# Finding the share of S replaced by Se at which Cd2HgS3 (P3m1) reaches a target lattice parameter a

For Cd2HgS3 (P3m1), the aim is to find the share of S replaced by Se at which the lattice parameter a comes to 4.1268 Å, within 0.0080 Å, using Stillinger-Weber calculations in LAMMPS 22 Jul 2025. Only the settings 0, 16.7, 66.7, 83.3 and 100 % were available for the runs.

At 16.7 %, the first run yields 4.1565 Å. One run does not reveal in which direction a lower value lies, so a second run is made at 66.7 %. The result is 4.2277 Å. Moving away from the target means the other side must be tried, so a run is made at 0 %, which yields 4.1308 Å. Here the tolerance is met, and the search stops after three runs in total.